It is asked at which strain along [1-100] under uniaxial stress the volume per atom of ZnSiN2 (P3m1) reaches 10.474 Å³, within 0.008 Å³. The question is answered by calculations with PBEsol in VASP. The settings open to calculation are restricted to -1.6, -0.8, 0, +0.8 and +1.6 %.

At 0 %, the first run yields 10.450 Å³. The value obtained so far is too low. Since stretching a crystal usually gives it more volume, the next run is made at +0.8 %, which gives 10.492 Å³. The search ends without a setting that satisfies the tolerance. The target of 10.474 Å³ is enclosed by the results for 0 % and +0.8 %, two neighbouring settings, and the smaller deviation is found at +0.8 %, where the value is 10.492 Å³. Linear interpolation places the target at about +0.46 %.